## The density of crystals that contain carbon and a search for a target value

Which of 13 crystals that contain carbon has a density of 8.42 g/cm³, within 0.40 g/cm³? We calculate the density with PBE in VASP 6.6.1, one candidate at a time. For each candidate we already know the mean atomic mass. The table lists it.

\begin{tabular}{lrr}
\hline
candidate & structure & mean atomic mass (u) \\
\hline
Ta2WCN2 & P3m1 & 97.6 \\
ZrTaSiC & P4/mmm & 78.1 \\
Co2Ir2C & P4/mmm & 102.9 \\
TiSi2CO8 & P3 & 20.3 \\
NbW2MoC4 & Pmm2 & 75.6 \\
HfNb3Mo2C3 & P3m1 & 76.1 \\
HfWC & P3m1 & 124.8 \\
Zr4ZnPbC2 & P-6m2 & 82.7 \\
TiNb3Si2C6 & P3m1 & 37.9 \\
YNi2P2C & I4/mmm & 46.7 \\
Si7Ge3C4 & R3m & 33.0 \\
Ti2VSiC2 & P6\_3mc & 33.1 \\
Zr8CN7 & Fm-3m & 52.5 \\
\hline
\end{tabular}

To choose, we use what earlier results show for crystals that contain carbon. Those with a higher mean atomic mass mostly have a higher density as well.

The first candidate is HfWC. Its density comes out as 14.65 g/cm³. We are above the target. So we look for a lower mean atomic mass. ZrTaSiC, at 78.1 u, gives 8.57 g/cm³. So the search ends here, after two runs. This is the crystal we wanted.